# Which of the crystals of two elements has the wanted maximum zone-centre phonon frequency without LO shift?

Out of 11 crystals of two elements, we wanted the one whose maximum zone-centre phonon frequency without LO shift is 198.43 cm⁻¹, give or take 10.00 cm⁻¹. Each candidate was calculated in turn with HSE06, using VASP 6.6.1. Earlier calculations give the mean nearest-neighbour distance for every candidate, listed here:

```
candidate	structure	mean nearest-neighbour distance (Å)
SrS2	Immm	2.4157
ZnSe	zinc blende	2.4672
ZnTe	P6_422	2.6959
CdTe	zinc blende	2.8417
PbS	rock salt	2.9832
Cu2Se	Pn-3m	2.2733
GaN	wurtzite	1.9457
CaF2	fluorite	2.3716
SiGe	P-3m1	2.3837
CdS	wurtzite	2.5496
BaS2	Immm	2.4599
```

A helpful pattern from earlier work on crystals of two elements is that those with a larger mean nearest-neighbour distance mostly have a lower maximum zone-centre phonon frequency without LO shift. We can use that to decide which candidate to try.

For the first run I took PbS, and the result is 43.31 cm⁻¹. Since the value falls short, the next candidate is ZnTe, whose mean nearest-neighbour distance of 2.6959 Å is smaller. The result is 193.05 cm⁻¹. This crystal is the answer, since its result is within the tolerance of the target.